Task for Ge2Sn2Te3Se (single layer): tune the biaxial strain in its plane until the band gap hits 0.238 eV, within 0.008 eV. All runs use rev-vdW-DF2 in VASP. We can run the calculations only at -0.8, 0, +0.8 and +1.6 %.

The run at 0 % gives 0.301 eV.

Too high so far, and the direction is unclear from a single run. We add a run at -0.8 %: 0.241 eV. With 0.241 eV at -0.8 %, the 0.238 eV target is met after two runs.